## Searching among crystals that contain bismuth for a target band gap

We search 8 crystals that contain bismuth for one whose band gap equals 3.395 eV within 0.200 eV. Each candidate requires a calculation with HSEsol, carried out in the unnamed code. All structures were first relaxed with PBEsol, and the calculations were then performed on them. The following table gives the known mean atomic mass of every candidate.

\begin{tabular}{lrr}
\hline
candidate & structure & mean atomic mass (u) \\
\hline
In3BBiAs3 & Amm2 & 99 \\
ScAl2BiO6 & R3 & 40 \\
Ga4In4BiSb3As4 & R3m & 101 \\
TaBiO4 & Cmmm & 76 \\
LaBi & rock salt & 174 \\
YAlBi2O6 & P4/mmm & 63 \\
LaAl2BiO6 & P4\_2/mcm & 50 \\
ScAlBi2O6 & P4/mmm & 59 \\
\hline
\end{tabular}

The choice is guided by earlier results for crystals that contain bismuth, which show that those with a higher mean atomic mass mostly have a smaller band gap.

Starting with ScAlBi2O6, the band gap is found to be 1.939 eV. This is too low, so a crystal with a lower mean atomic mass is chosen next: ScAl2BiO6, with a mean atomic mass of 40 u. It gives 4.051 eV. From the last two results, a linear estimate places the target near a mean atomic mass of 46 u. LaAl2BiO6, with 50 u, is the nearest candidate left and gives 3.937 eV. After three runs, the search ends without a match. The results so far, together with the rule that guided the search, place the wanted crystal at a mean atomic mass between 50 u and 59 u, yet none of the remaining candidates falls within that interval. The closest result was obtained for LaAl2BiO6, at 3.937 eV.